# Choice of the biaxial strain in the (10-10) plane for a prescribed density of CoRh (WC type)

The target is a density of 11.276 g/cm³ ± 0.030 g/cm³ for CoRh (WC type). The biaxial strain in the (10-10) plane is varied and each setting is evaluated with PBEsol in the unnamed plane-wave code. Calculations are available only at the following settings: -2.4, -1.2, 0, +1.2 and +2.4 %.

The first run, at 0 %, gives 10.928 g/cm³. The result so far is too low. Given that stretching a crystal usually lowers its density, −1.2 % is chosen next and yields 11.098 g/cm³. A linear fit to the two most recent results places the target near −2.5 %. At −2.4 %, the nearest setting available, the result is 11.269 g/cm³. The target of 11.276 g/cm³ is thus reached within tolerance after three runs.